A pressure of 11.7 GPa, within 0.9 GPa, is targeted for Ti (Pm-3m) by varying the volume per atom. All runs were made in VASP 6.6.1 with RPBE. Only a fixed set of settings can be used for the runs, namely 16.896, 19.199, 19.2 and 21.504 Å³.

A first calculation was made at 19.199 Å³, giving -0.1 GPa.

The value so far is too low. Since a smaller volume means a higher pressure, the next run uses 16.896 Å³, which gives 11.2 GPa.

The result is close enough to the target of 11.7 GPa, and two runs were needed in total.